### Finding the biaxial strain in the (0001) plane that gives Al2SeS (P-6m2) a chosen band gap

For Al2SeS (P-6m2), a band gap of 1.082 eV is targeted, with a tolerance of 0.007 eV. The biaxial strain in the (0001) plane is varied, and each setting is calculated with PBE+D3(BJ)+SOC in GPAW 26.7.0. The crystal structures had been relaxed with PBE+D3(BJ) before these calculations. The search is restricted to 0, +0.8, +1.6 and +2.4 %, since runs are possible at these settings alone.

A first calculation is made at +2.4 %. It yields 1.039 eV. The first run was made at an extreme setting. Its result was too low. This left only the settings on one side as candidates. The next choice was +0.8 %, which gave 1.131 eV.

A straight line through the last two runs reaches the target at about +1.65 %. The nearest available setting is +1.6 %, which gives 1.084 eV. This value is within the tolerance. The search ends after three runs.

The runs described above are summarised below in chronological order.

| strain (%) | band gap (eV) |
|---|---|
| 2.4 | 1.039 |
| 0.8 | 1.131 |
| 1.6 | 1.084 |